The task is to find the strain along [11-20] under uniaxial stress at which the density of SnS2 (P6_3mc) reaches 4.303 g/cm³, within 0.004 g/cm³. Each run is an HSE06+D3 calculation in VASP. Runs are available only at the following settings: -2, -1, 0, +1 and +2 %.

The first run, at -1 %, gives 4.347 g/cm³. It is known that stretching a crystal usually lowers its density. As the value so far is too high, +1 % is the appropriate next setting. It yields 4.304 g/cm³. That lies within the tolerance, which ends the search.